### Adjusting biaxial strain in the (100) plane to reach a target minimum direct gap in Ga2InN3 (Cm)

At which biaxial strain in the (100) plane does the minimum direct gap of Ga2InN3 (Cm) come to 2.286 eV, to within 0.009 eV? This question is addressed through PBE0@PBE calculations carried out in GPAW 26.7.0. The structures used here were relaxed beforehand with PBE. The runs are restricted to -2, -1, 0, +1 and +2 %, and no other settings are available.

The initial run was made at 0 % and produced 2.202 eV. This value is too low, and a single run does not show in which direction to proceed. A second run was therefore made at +2 %, giving 1.924 eV. A straight line through the last two runs reaches the target at about -0.6 %. The nearest available setting is -1 %, which gave 2.264 eV. The direction of the last step was correct, but its size was not sufficient. Proceeding further to -2 % gave 2.307 eV. The available settings do not permit a result within the tolerance. The results for -2 % and -1 %, which are adjacent, bracket the target of 2.286 eV without either falling inside the tolerance. The setting -2 % comes nearest, with 2.307 eV, and linear interpolation gives an estimate of about -1.5 % for the target.